Which of 14 crystals that contain cadmium has a maximum zone-centre phonon frequency without LO shift of 205.90 cm⁻¹, within 7.00 cm⁻¹? We calculate the maximum zone-centre phonon frequency without LO shift with PBEsol in VASP, one candidate at a time. The table lists the mean nearest-neighbour distance of every candidate, taken from earlier calculations.

```
candidate,structure,mean nearest-neighbour distance (Å)
Cd3HgSeS3,P3m1,2.55
CdPbTeSe,P3m1,2.76
MgCd2Te2S,I-4m2,2.67
CdSnTeSe,P4/mmm,2.96
Mg2ZnCdSe4,Pm,2.51
MnCdTe2,P3m1,2.73
CdAu3,Cu3Au type,2.92
Cd4HgS5,R3m,2.53
BeCd3TeSe3,P3m1,2.51
NaCd,Pmmn,3.14
Zn2Cd2SeS3,P3m1,2.41
CdPb2Te2Se,P3m1,2.89
Mg2ZnCdSe4,R-3m,2.71
Ca2CdPd2,Immm,2.81
```

Earlier results for crystals that contain cadmium show that those with a larger mean nearest-neighbour distance mostly have a lower maximum zone-centre phonon frequency without LO shift. We use this to guide the choice. We start with Cd4HgS5, whose maximum zone-centre phonon frequency without LO shift comes out at 294.14 cm⁻¹. Since the value lies above the target, we move to a larger mean nearest-neighbour distance and take Mg2ZnCdSe4 (R-3m), at 2.71 Å. It yields 304.52 cm⁻¹. The result for Mg2ZnCdSe4 (R-3m) moves away from the target, against the rule of thumb, so the mean nearest-neighbour distance does not decide everything. We need a lower value, so we choose CdPb2Te2Se, with a larger mean nearest-neighbour distance of 2.89 Å. Its result is 146.37 cm⁻¹. We fit a straight line to the last two results and read off a mean nearest-neighbour distance of about 2.82 Å. Next is Ca2CdPd2, whose mean nearest-neighbour distance of 2.81 Å is closest. It gives 209.78 cm⁻¹. So this is the crystal we want. The search takes four runs in total.